Sought is the one among 14 crystals that contain aluminium whose band gap equals 6.0 eV within 0.2 eV. Each candidate is calculated in turn with HSE06 using VASP. The crystal structures were relaxed with PBE before these calculations.

Known values of mean atomic mass for all candidates:

```
candidate     structure  mean atomic mass (u)
Sc3AlN4           P-6m2                  27.2
ScAlO3              R3m                  24.0
MgAlGaO4            R3m                  26.4
Al3InSb2As2        Pmm2                  73.6
AlIn2SbN2         I-4m2                  67.7
AlBi3O6              R3                  75.0
LaAl2BiO6          Imm2                  49.8
BaHfAl2O6           R32                  46.6
GaAl3As4          P-43m                  56.3
AlInAs2            P3m1                  72.9
Al2GaInCu4O8       P2/m                  38.8
Al6Sb3As2P           Cm                  59.0
AlGa2AsN2          P3m1                  44.9
La2ScAlO6           R-3                  44.6
```

Guiding the choice is a trend seen in earlier results for crystals that contain aluminium: a higher mean atomic mass mostly goes with a smaller band gap.

A first calculation, for GaAl3As4, yields a band gap of 1.8 eV. Too low. Moving to a lower mean atomic mass, the next choice is ScAlO3 (24.0 u), which yields 5.9 eV. The target of 6.0 eV is met within the tolerance by this crystal, and no further candidates are needed.